At which biaxial strain in the (11-20) plane does the maximum zone-centre phonon frequency without LO shift of GaAlSb2 (P3m1) come to 334.75 cm⁻¹, within 1.00 cm⁻¹? Calculations with PBE in VASP are used to answer this. Calculations are available only at the following settings: -4.5, -3, -1.5 and 0 %.

The first run, at 0 %, gives 305.52 cm⁻¹. The first run used the extreme setting at one end of the available range, and its value was already too low. Only settings on one side of it could therefore raise the value, and the next run used -1.5 %, which gave 314.58 cm⁻¹. The linear estimate from the last two runs is about -4.8 %. The run is made at -4.5 %, the nearest available setting, and gives 335.02 cm⁻¹. This lies within the tolerance of the target value, and the search ends here.

Table of all runs, listed in the order in which they were carried out:

| strain (%) | max. phonon at Γ, no LO shift (cm⁻¹) |
|---|---|
| 0 | 305.52 |
| -1.5 | 314.58 |
| -4.5 | 335.02 |